## Finding the biaxial strain in the (010) plane that gives Mn4AlGaB4 (C2/m) a chosen volume per atom

The question is which biaxial strain in the (010) plane brings the volume per atom of Mn4AlGaB4 (C2/m) to 9.522 Å³, within 0.005 Å³. Calculations with CHGNet 0.3.0 in the chgnet package answer it. The available settings are 0, +0.5, +1 and +1.5 %. No others can be run.

The search starts at 0 %. The result is 9.417 Å³. The value so far is too low. It is known that stretching a crystal usually gives it more volume. This points to +1 %. The run there gave 9.488 Å³. The linear estimate from the last two runs is about +1.48 %. The closest setting on offer is +1.5 %. The result is 9.523 Å³. This meets the target of 9.522 Å³ within the tolerance. The search stops after three runs.